# Finding the biaxial strain in the (100) plane at which NiCuAg4Sn2 (Pm) reaches a given density

Which biaxial strain in the (100) plane gives NiCuAg4Sn2 (Pm) a density of 9.24 g/cm³, within 0.01 g/cm³? Runs with PBE in VASP settle the question. Calculations are available only at the following settings: 0, +0.8, +1.6 and +2.4 %.

Starting at 0 %, the value comes out as 9.33 g/cm³. The result is too high, and because stretching a crystal usually lowers its density, the next setting is +1.6 %. It yields 9.24 g/cm³. The result meets the target of 9.24 g/cm³ within the tolerance, so no further run is needed. The search took two runs.